## Which share of Sn replaced by Nb gives SnS2 (single layer) the wanted lattice parameter a

Aim: find the share of Sn replaced by Nb at which SnS2 (single layer) has a lattice parameter a of 3.40 Å, within 0.04 Å. Calculations with PBEsol in VASP 6.6.1. Only the following settings are open for runs: 0, 25, 75 and 100 %.

At 100 % the first run gives 3.32 Å. The starting setting was the end of the available range, and its value was too low. The search can move in one direction only. Next: 75 %, giving 3.52 Å. Search ended without a match. The results for 75 % and 100 %, which are neighbouring settings, lie on either side of 3.40 Å, both outside tolerance. 100 % is closest at 3.32 Å. Interpolated setting for the target: about 90 %.